### Adjusting strain along [010] under uniaxial stress to reach a target uniaxial stress for SrZrO3 (Pnma)

Question: at which strain along [010] under uniaxial stress does the uniaxial stress of SrZrO3 (Pnma) reach 1.664 GPa, within 0.300 GPa? Answered with PET-OMat-S+D3(BJ) calculations in UPET 0.3.1. Calculations can be done at -1.5, -0.75, +0.75 and +1.5 % only.

Run 1 at -1.5 % yields -3.522 GPa. Current value: too low. It is known that more stretching needs more tensile stress. This points to +0.75 % as the next setting, and it gives 1.703 GPa. That lies close enough to the target of 1.664 GPa, and the search stops here after two runs. Interpolated, the setting for exactly 1.664 GPa is about +0.733 %.